# Pressure required for a target density of NiPtSiGe (Pm)

At which pressure does the density of NiPtSiGe (Pm) reach 10.92 g/cm³, within 0.03 g/cm³? Calculations with PET-OMAD-S in UPET answer this. The choice of setting is restricted to 0, 2.5, 5 and 7.5 GPa.

The search begins at 0 GPa, giving 10.54 g/cm³. Because pressure raises the density, a value that is too low calls for a move to 2.5 GPa. That setting gives 10.70 g/cm³. The last two runs, joined by a straight line, reach the target at about 5.9 GPa. The run at 5 GPa, the nearest setting, yields 10.84 g/cm³. A straight line through the last two runs reaches the target at about 6.4 GPa. The nearest available setting, 7.5 GPa, gives 10.98 g/cm³. Between the neighbouring settings 5 GPa and 7.5 GPa, the results pass the target 10.92 g/cm³ without either coming within the tolerance. Setting 7.5 GPa comes closest, with 10.98 g/cm³. By linear interpolation the target would be reached at about 6.4 GPa.